To determine at which pressure the lattice parameter c of Sr2TaSnO6 (P4/mmm) comes to 8.1289 Å (within 0.0060 Å), we performed a series of MACE-MPA-0 calculations with MACE 0.3.16. Runs can be carried out only at 0, 1.5, 3 and 4.5 GPa, with no intermediate settings.

At 0 GPa, the initial run returns 8.2416 Å.

It is known that pressure usually shortens the lattice parameters. As the value reached so far is too high, the search moves to the side this points to, where 3 GPa gives 8.1586 Å.

The linear estimate based on the last two runs is about 4.1 GPa, and the closest setting that can be used, 4.5 GPa, gives 8.1277 Å.

Since this is within the tolerance, the search is complete after three runs.